We sought, among 8 crystals that contain platinum, one with a Fermi velocity of 7.539 ×10⁵ m/s, within 0.090 ×10⁵ m/s. The Fermi velocity was calculated for one candidate at a time, using PBE+D3(BJ) in GPAW 26.7.0. For each candidate, the table below lists the mean nearest-neighbour distance from earlier calculations.

```
candidate       mean nearest-neighbour distance (Å)
PtPb2 (I4/mmm)                                2.955
PtBi2 (I4/mmm)                                2.968
Pt2TeS (R3m)                                  2.467
PtAs2 (P-3m1)                                 2.532
PtSb2 (I4/mmm)                                2.878
PtAs2 (I4/mmm)                                2.711
PtTeS (R3m)                                   2.582
NiPtSe2 (R3m)                                 2.374
```

Guided by earlier results for crystals that contain platinum, candidates were chosen on the basis that a larger mean nearest-neighbour distance mostly goes with a higher Fermi velocity among them. The first candidate, NiPtSe2, gives a Fermi velocity of 5.776 ×10⁵ m/s. With the value below the target, we turned to PtTeS, whose mean nearest-neighbour distance is larger at 2.582 Å, giving 3.351 ×10⁵ m/s. Contrary to expectation, PtTeS brought the result further away. Other factors besides the mean nearest-neighbour distance play a role, and the search goes on. Next, PtBi2 was chosen for its larger mean nearest-neighbour distance of 2.968 Å, since the previous value was too low. It yields 7.933 ×10⁵ m/s. Assuming a linear relation between the last two points, the target corresponds to a mean nearest-neighbour distance of roughly 2.935 Å. Among the candidates left, PtPb2 is closest at 2.955 Å, and it yields 7.588 ×10⁵ m/s. Accordingly, this is the crystal being sought, found after four runs.